Here is the question. Which of these 13 crystals of four elements has an exciton binding energy of 1.83 eV, within 0.05 eV? We calculate the exciton binding energy one candidate at a time, with G0W0+BSE in VASP 6.6.1. Before these calculations, the crystal structures had been relaxed. The method for that was r2SCAN.

The table below lists the refractive index at 589 nm with excitons for each candidate. These values come from earlier calculations.

| candidate | refractive index at 589 nm, with excitons |
|---|---|
| Ba2TiSnO6 (Fm-3m) | 2.2 |
| BaSrZr2O6 (I-42m) | 2.2 |
| CaCdC2O6 (R-3) | 1.8 |
| Ba2ZrTiO6 (P4mm) | 2.2 |
| CaMgC2O6 (R-3) | 1.7 |
| BaCaHf2O6 (P4/mmm) | 2.0 |
| ZrHf2TiO8 (Immm) | 2.2 |
| Ca3HfTiO7 (I4mm) | 2.1 |
| ZrAl2PbO6 (R32) | 2.3 |
| BaCaTi2O6 (P4/mmm) | 2.5 |
| Ca2TaAlO6 (Fm-3m) | 2.0 |
| Ba2TiSnO6 (P4mm) | 2.1 |
| CuBC4N4 (P-43m) | 1.9 |

Earlier results give us a hint for crystals of four elements. Those with a higher refractive index at 589 nm with excitons mostly have a smaller exciton binding energy. We let this guide the choice.

1. Take Ba2ZrTiO6 first. It gives 0.62 eV.
2. That is too low. So we want a crystal whose refractive index at 589 nm with excitons is lower. We take CuBC4N4, with a refractive index at 589 nm with excitons of 1.9. It gives 1.56 eV.
3. Draw a straight line through the last two results. It puts the target at a refractive index at 589 nm with excitons of about 1.8. Of the crystals left, CaCdC2O6 comes nearest, at 1.8. It gives 1.86 eV.

That is close enough to the target. This crystal is the one, and it took three runs to find.